Here we search 9 crystals with the antifluorite structure for one whose Fermi velocity comes to 10.22 ×10⁵ m/s within 0.05 ×10⁵ m/s. Calculations with r2SCAN in GPAW are run for one candidate at a time. The structures themselves come from an earlier relaxation with PBE, not from the method used for the properties. For each candidate we already know the mean atomic mass, as the following table shows.

<table>
<tr><th>candidate</th><th>mean atomic mass (u)</th></tr>
<tr><td>Si2Sn</td><td>58.3</td></tr>
<tr><td>Ga2Au</td><td>112.1</td></tr>
<tr><td>In2Pt</td><td>141.6</td></tr>
<tr><td>Al2Pt</td><td>83.0</td></tr>
<tr><td>Al2Au</td><td>83.6</td></tr>
<tr><td>Be2B</td><td>9.6</td></tr>
<tr><td>Zn2Pt</td><td>108.6</td></tr>
<tr><td>Ga2Pt</td><td>111.5</td></tr>
<tr><td>Hg2Pt</td><td>198.8</td></tr>
</table>

Our choice was guided by earlier results for crystals with the antifluorite structure, which show that those with a higher mean atomic mass mostly also have a higher Fermi velocity.

First we calculate Al2Au, which gives 11.29 ×10⁵ m/s. The result is above the target. Following the rule of thumb, we turn to a lower mean atomic mass and try Be2B (9.6 u), which gives 10.21 ×10⁵ m/s. That matches the target of 10.22 ×10⁵ m/s, and so this crystal is the one sought. The search took two runs in total.